**Screening crystals of space group Pmm2 for a given volume per atom**

The aim is to find, among 9 crystals of space group Pmm2, a crystal with a volume per atom of 15.9 Å³, to within 0.5 Å³. Each candidate is calculated in turn with r2SCAN in the unnamed code.

The table shows the mean atomic mass, which is known for all candidates.

| candidate | mean atomic mass (u) |
|---|---|
| Ti3SiO8 | 24.97 |
| TiSi3O8 | 21.68 |
| Ga3BAs4 | 64.96 |
| BaZrO3 | 55.31 |
| Ga3InN4 | 47.50 |
| GaAl3As4 | 56.29 |
| InB3As4 | 55.87 |
| Ga4Sb3P | 84.39 |
| MgS3 | 30.12 |

Within crystals of space group Pmm2, earlier results link a higher mean atomic mass to a larger volume per atom in most cases. I let this steer the search.

I start with GaAl3As4, which gives 22.9 Å³.

The result is above the target. Next is MgS3, whose mean atomic mass is lower at 30.12 u. It gives 18.7 Å³.

That is too high, so I turn to a crystal with a lower mean atomic mass: TiSi3O8, at 21.68 u. It gives 10.3 Å³.

A straight line through the last two results puts the target at a mean atomic mass of about 27.31 u. Of those left, Ti3SiO8 comes nearest (24.97 u), and it gives 10.8 Å³.

Outcome: no match. By my results and the rule guiding the search, the wanted mean atomic mass lies between 24.97 u and 30.12 u. None of the candidates I have not yet tried falls inside those bounds. The closest was MgS3, at 18.7 Å³.